### Tuning the ionisation energy of SnS2 (single layer) by biaxial strain in its plane

Goal: the biaxial strain in its plane at which the ionisation energy of SnS2 (single layer) reaches 7.37 eV, within 0.01 eV. Calculations use HSE06@PBE in GPAW. Relaxation of the structures preceded these runs and used PBEsol. The choice is limited to 0, +0.75, +1.5 and +3 %. Runs at other settings are not possible.

The first run is at 0 %. It gives 7.31 eV. An extreme setting was used for the first run. The value it gave was too low. The search can only move one way from there. +1.5 % came next. It gave 7.42 eV. By a straight line through the last two results, the target lies near +0.82 %. +0.75 % is the closest setting available. It yields 7.37 eV. The target was 7.37 eV. This result is within the tolerance. No further runs are needed.